The question is this. Which of 8 crystals with the zinc-blende structure has a lattice parameter a of 5.46 Å, within 0.06 Å? The lattice parameter a is calculated for one candidate at a time, with RPBE+D3(BJ) in VASP. We already know the mean atomic mass of all candidates. It is listed below.

\begin{tabular}{lr}
\hline
candidate & mean atomic mass (u) \\
\hline
CdS & 72 \\
MgS & 28 \\
ZnSe & 72 \\
MgO & 20 \\
SiC & 20 \\
InP & 73 \\
CdSe & 96 \\
CdTe & 120 \\
\hline
\end{tabular}

For crystals with the zinc-blende structure, earlier results indicate that the mean atomic mass and the lattice parameter a tend to rise together. This informs which candidate to try.

A first calculation, for CdSe, gives a lattice parameter a of 5.96 Å. Too high. We move to a lower mean atomic mass and select CdS, with 72 u. There the value is 5.73 Å. This is too high. The next candidate should have a lower mean atomic mass. We take MgS, with a mean atomic mass of 28 u. It gives 5.48 Å. This crystal meets the requirement, and the search ends.